# Search among crystals that contain aluminium for a target maximum zone-centre phonon frequency without LO shift

This section searches 13 crystals that contain aluminium for a maximum zone-centre phonon frequency without LO shift of 736 cm⁻¹, within 20 cm⁻¹. Calculations are done individually with the unnamed plane-wave code, using LDA. Values of mean nearest-neighbour distance for each candidate, from earlier calculations, are listed below.

\begin{tabular}{lrr}
\hline
candidate & structure & mean nearest-neighbour distance (Å) \\
\hline
Al2CoNi & P4/mmm & 2.4315 \\
Al2CuIr & Cmmm & 2.5114 \\
AlInP2 & P-4m2 & 2.4019 \\
Al2InBSb4 & R3m & 2.5178 \\
Al2O3 & R-3c & 1.8442 \\
Sc3AlN4 & Cmmm & 2.1469 \\
Al2InBAs4 & R3m & 2.3183 \\
Al3Ag & P-6m2 & 2.7628 \\
TiTaAl2 & C2/m & 2.7673 \\
AlAgS2 & P3m1 & 2.3771 \\
LaLuAl2O6 & P4/mmm & 1.9775 \\
Al2GaP3 & P3m1 & 2.3450 \\
Al2InBP4 & R3m & 2.2254 \\
\hline
\end{tabular}

For crystals that contain aluminium, earlier results indicate that a larger mean nearest-neighbour distance mostly goes with a lower maximum zone-centre phonon frequency without LO shift. The next candidate is chosen on this basis.

AlInP2 is calculated first and gives 420 cm⁻¹.

Since the value is below the target, Al2O3 is chosen next for its smaller mean nearest-neighbour distance of 1.8442 Å. It yields 750 cm⁻¹.

With this result the target of 736 cm⁻¹ is met. This is the crystal sought.